### Finding the biaxial strain in the (001) plane that gives ZnHgI4 (P-4m2) a set mean nearest-neighbour distance

UPET 0.3.1 calculations with PET-OMat-S+D3(BJ) guide the search. The target is a mean nearest-neighbour distance of 2.7325 Å for ZnHgI4 (P-4m2), within 0.0010 Å. We vary the biaxial strain in the (001) plane. Our data set gives results at -2.4, -1.2, 0, +1.2 and +2.4 % only.

The search starts at 0 %, with a result of 2.7382 Å. Physics points the way here: stretching a crystal usually moves its atoms apart. With the value too high, we pick −2.4 %. The result is 2.7281 Å. A straight line through the last two runs reaches the target at about −1.4 %. The nearest available setting is −1.2 %. It gives 2.7331 Å. We are within the tolerance now, and the search stops after three runs.